At which biaxial strain in the (001) plane does the density of RuSi (P2_13) come to 8.24 g/cm³, within 0.01 g/cm³? Calculations with PBEsol in VASP 6.6.1 answer this. Runs are available only at the following settings: 0, +1, +2 and +3 %.

The search starts at +2 %, which gives 8.15 g/cm³. Going to +1 % is the natural next step, because the value is too low and stretching a crystal usually lowers its density. The run at +1 % gives 8.24 g/cm³. That falls within the tolerance, which completes the search in two runs.